Among 15 crystals that contain yttrium, one with a density of states near the Fermi level of 0.860 states/eV per atom, within 0.030 states/eV per atom, is sought. Calculations with MS2 in VASP are run one candidate at a time.

The table below gives the mean atomic mass of each candidate, which is already known.

\begin{tabular}{lr}
\hline
candidate & mean atomic mass (u) \\
\hline
LiY2Ru (Heusler) & 71.5 \\
Y4BiAsO4 (C2/m) & 70.4 \\
YHg2 (P6/mmm) & 163.4 \\
YIn3N4 (Pm-3m) & 61.2 \\
YAs (rock salt) & 81.9 \\
YRh3B (Pm-3m) & 81.7 \\
Y3AlO (Pm-3m) & 61.9 \\
YGa2 (P6/mmm) & 76.1 \\
YGaRh3 (cubic perovskite) & 93.5 \\
YIr2 (cubic Laves) & 157.8 \\
YSi2 (P6/mmm) & 48.4 \\
YZn (CsCl type) & 77.1 \\
Y3GaO (Pm-3m) & 70.5 \\
YH2 (fluorite) & 30.3 \\
YAlRh3 (cubic perovskite) & 84.9 \\
\hline
\end{tabular}

We choose candidates using a trend in earlier results for crystals that contain yttrium. In these, the density of states near the Fermi level is mostly higher when the mean atomic mass is higher.

1. The search begins with Y3GaO. Its density of states near the Fermi level is 0.551 states/eV per atom.
2. Too low. A crystal with a higher mean atomic mass is next. YAlRh3 has 84.9 u and gives 0.861 states/eV per atom.

This is the crystal we were looking for. No more candidates are needed.